Target: an in-plane stress of 1.33 GPa for KLuS2 (R-3m), within 0.30 GPa. Calculations with PBEsol in the unnamed code search over biaxial strain in the (10-10) plane. Available settings for runs: -3, -1.5, +1.5 and +3 %, and none in between.

The first run, at −1.5 %, gives −1.61 GPa. The current value is too low. As more stretching needs more tensile stress, the search steps to +3 % and obtains 2.73 GPa. On a straight line through the last two points, the target lies at about +1.5 %. A run at the nearest setting, +1.5 %, gives 1.44 GPa. This is within tolerance of the target, 1.33 GPa, and the search ends after three runs.